Si3Ge3N8 (Pm): setting the minimum direct gap by biaxial strain in the (010) plane

For Si3Ge3N8 (Pm), the question is which biaxial strain in the (010) plane gives a minimum direct gap of 2.689 eV, to within 0.030 eV. It is answered with AM05 calculations in VASP 6.6.1. Each structure had first been relaxed with PBEsol. The available settings are limited to 0, +0.75, +1.5 and +2.25 %.

Starting at +0.75 % gives 3.110 eV.

This is too high, and one run does not show which way to move, so a second run is made at +2.25 %. It gives 2.708 eV. That meets the target of 2.689 eV within the tolerance, and the search stops after two runs.